Screening of films that contain arsenic for a specified ionisation energy

Which of 12 films that contain arsenic has an ionisation energy of 6.0 eV, within 0.1 eV? Candidates are calculated one by one, using HSE06@PBE in GPAW. Before these calculations, all structures had been relaxed using PBEsol. For each candidate, the band gap from previous calculations is tabulated below.

| candidate | crystal structure | film | band gap (eV) |
|---|---|---|---|
| AlGa2As3(100) | Imm2 | 6.0 Å | 0.827 |
| Al2Ga2AsP2Cl3(100) | – | 10 Å, As at the surface | 2.023 |
| BAs(110) | zinc blende | 11.8 Å | 0.908 |
| Zn2AsI(11-20) | P3m1 | 8.3 Å | 2.421 |
| Cd2As2O7(110) | C2/m | 10.9 Å | 3.643 |
| Na3AsS4(001) | I-43m | 17.5 Å | 2.685 |
| Al2GaAs3(11-20) | P3m1 | 8.0 Å | 1.712 |
| Al5As4P(010) | Cm | 6.0 Å | 0.935 |
| AlGa4As4P(010) | Cm | 6.0 Å | 0.864 |
| BAsO4(100) | I-4 | 9.0 Å | 5.000 |
| Al3Ga2As3P2(010) | Cm | 4.0 Å | 2.618 |
| Ga2AsP(11-20) | P3m1 | 5.9 Å | 1.524 |

In films that contain arsenic, earlier calculations show the ionisation energy tending to be higher when the band gap is larger. Candidates are chosen with this in mind. The first candidate is Zn2AsI(11-20), with an ionisation energy of 5.7 eV. The value falls short of the target. We therefore moved to Na3AsS4(001), whose band gap is larger at 2.685 eV, and obtained 6.7 eV. The straight line through the two latest results meets the target at a band gap of about 2.500 eV. Among the remaining crystals Al3Ga2As3P2(010), with 2.618 eV, is closest, and its result is 6.0 eV. That identifies the crystal sought. The search is complete after three runs.